To identify, among 15 crystals that contain potassium, a crystal with a transverse speed of sound of 1.50 km/s to within 0.06 km/s, AM05 calculations in SIESTA are carried out for one candidate after another.

The table below gives the mean atomic mass of each candidate, which is known in advance.

<table>
<tr><th>candidate</th><th>structure</th><th>mean atomic mass (u)</th></tr>
<tr><td>KCl</td><td>rock salt</td><td>37</td></tr>
<tr><td>K2ICl</td><td>P4/mmm</td><td>60</td></tr>
<tr><td>CsK3Au4</td><td>Im-3m</td><td>130</td></tr>
<tr><td>RbKCd2F6</td><td>Fm-3m</td><td>46</td></tr>
<tr><td>KI</td><td>rock salt</td><td>83</td></tr>
<tr><td>K4ICl3</td><td>Pm-3m</td><td>49</td></tr>
<tr><td>K4H3I</td><td>Pm-3m</td><td>36</td></tr>
<tr><td>K4I3Cl</td><td>Pm-3m</td><td>72</td></tr>
<tr><td>KH</td><td>rock salt</td><td>20</td></tr>
<tr><td>KLaBrN</td><td>R3m</td><td>68</td></tr>
<tr><td>CsK2P</td><td>Heusler</td><td>61</td></tr>
<tr><td>K4HgAsP</td><td>R3m</td><td>66</td></tr>
<tr><td>Cs3KAu4</td><td>Im-3m</td><td>153</td></tr>
<tr><td>K2TaSbO6</td><td>Fm-3m</td><td>48</td></tr>
<tr><td>KGeI2Br</td><td>P4/mmm</td><td>89</td></tr>
</table>

The choice is guided by earlier results for crystals that contain potassium, in which the transverse speed of sound is mostly lower where the mean atomic mass is higher.

We begin with K4HgAsP, which gives 1.74 km/s. As the result exceeds the target, the next candidate should have a higher mean atomic mass. KI, with 83 u, yields 1.37 km/s. A straight line through the last two results puts the target at a mean atomic mass of about 77 u. Of the remaining candidates, K4I3Cl comes nearest (72 u), and it gives 1.50 km/s. This is the crystal that was sought, and the search ends after three runs.